Screening crystals that contain aluminium for a given Young's modulus

This section searches 8 crystals that contain aluminium for a Young's modulus of 149.2 GPa, with a tolerance of 8.0 GPa. The Young's modulus of each candidate is computed in turn with UPET at the PET-OMAD-S level. Values of the formation energy from earlier calculations are available for the candidates and are summarised below.

| candidate | structure | formation energy (eV/atom) |
|---|---|---|
| Al2In3SbP4 | Cm | -0.258 |
| AlGa2In2SbAs4 | Cm | -0.236 |
| Al2InAsP2 | P3m1 | -0.385 |
| AlGa2In3Sb6 | C222 | -0.087 |
| Al3Sn | P6_3/mmc | 0.133 |
| NbAlC2 | P-6m2 | 0.147 |
| AlGaIn2Sb4 | P3m1 | -0.078 |
| Sc4AlInN6 | C2/m | -1.524 |

For crystals that contain aluminium, earlier results indicate that the Young's modulus is mostly lower when the formation energy is higher. This rule guided the next choice.

1. The first candidate is Sc4AlInN6, with a Young's modulus of 324.2 GPa.
2. Since the value is too high, the next candidate should have a higher formation energy. Al2In3SbP4 (-0.258 eV/atom) is chosen and gives 80.6 GPa.
3. Because the result is too low, Al2InAsP2 is calculated next, as its formation energy of -0.385 eV/atom is lower. It gives 87.5 GPa.

Based on the results and the rule used to guide the search, the crystal sought should have a formation energy between -1.524 eV/atom and -0.385 eV/atom. None of the remaining candidates falls within these limits, so the search was stopped. The nearest value came from Al2InAsP2 (87.5 GPa).